This search looked for a crystal among 11 aluminium-doped crystals whose maximum gap near the Fermi level was 1.5 eV to within 0.1 eV. Each candidate was calculated separately with r2SCAN in VASP. The following values of distance to the site's neighbours, one per candidate, came from earlier calculations.

| candidate | crystal structure | defect | mean distance to neighbours (Å) |
|---|---|---|---|
| SiGeN2O | Cm | Al-doped, cell of 35 atoms | 1.81 |
| NaSnP | P6_3mc | Al-doped, cell of 24 atoms | 2.39 |
| Si3Sn | P-4m2 | Al-doped, cell of 32 atoms | 2.44 |
| TiSi4C5 | Cm | Al-doped, cell of 30 atoms | 2.01 |
| Sn4Se3S5 | R3m | Al-doped, cell of 24 atoms | 2.53 |
| SiGe3Sn2N8 | Pm | Al-doped, cell of 28 atoms | 1.85 |
| MgScGaO4 | R3m | Al-doped, cell of 28 atoms | 1.80 |
| Zn2BeCd3S6 | P3m1 | Al-doped, cell of 36 atoms | 2.27 |
| Mg2Cd4TeSe5 | P3m1 | Al-doped, cell of 48 atoms | 2.54 |
| MgSnAs2 | I-42d | Al-doped, cell of 32 atoms | 2.49 |
| Cu2ZnSnS4 | I-42m | Al-doped, cell of 32 atoms | 2.28 |

Candidates were picked using a trend seen in earlier results for aluminium-doped crystals, where those with a larger distance to the site's neighbours mostly showed a smaller maximum gap near the Fermi level. Starting with Al-doped SiGe3Sn2N8, the result was 2.0 eV. To bring the value down toward the target, Al-doped TiSi4C5 was taken next for its larger distance to the site's neighbours of 2.01 Å. The result was 1.6 eV. This crystal met the tolerance, and the search ended with it. In total, two runs were made.